To find the biaxial strain in the (001) plane at which the maximum zone-centre phonon frequency without LO shift of Ti2SiGe (P2/m) comes to 374.41 cm⁻¹ (within 2.00 cm⁻¹), I did a series of PET-OMAD-S calculations with UPET. Runs are possible at -1.5, 0, +1.5 and +3 % and at no setting in between.

First I tried +1.5 % and got 344.92 cm⁻¹.

The value was below the target, so I added a run at +3 % to see the direction. That gave 333.51 cm⁻¹.

Going by a straight line through the last two points, about -2.4 % should hit the target. The nearest setting, -1.5 %, gave 374.03 cm⁻¹.

With 374.03 cm⁻¹ at -1.5 %, the target of 374.41 cm⁻¹ is reached, in three runs altogether.